## Adjustment of share of Ga replaced by Al to obtain a given density in GaInCu2O4 (P-3m1)

The aim is to find the share of Ga replaced by Al for which GaInCu2O4 (P-3m1) has a density of 5.80 g/cm³, to within 0.02 g/cm³. Calculations with PBE, carried out in VASP, serve this purpose. Calculations can be performed only at the following settings: 0, 33.3, 66.7 and 100 %.

A first calculation is carried out at 100 % and returns 5.65 g/cm³. The search began at the edge of the range of settings, where the computed value proved too low. All remaining candidates lie on a single side, and among them 33.3 % is examined next, with a result of 5.93 g/cm³. Drawing a straight line through the two most recent runs gives an estimate of about 64 %. Of the available settings, 66.7 % lies nearest, and the run there gives 5.80 g/cm³. This agrees with the target within the tolerance, so no further calculation is required.